# Finding the pressure at which WTeS (P-6m2) reaches a target lattice parameter c

To find the pressure that gives WTeS (P-6m2) a lattice parameter c of 12.78 Å (within 0.03 Å), I ran a series of LDA calculations in VASP 6.6.1. Only the following settings can be run: 0, 1.5, 3 and 6 GPa.

At 0 GPa the result is 13.04 Å.

The value so far is too high. Since pressure usually shortens the lattice parameters, the next setting to try is 1.5 GPa, which gives 12.78 Å.

This result is close enough to 12.78 Å, and the search ends after two runs.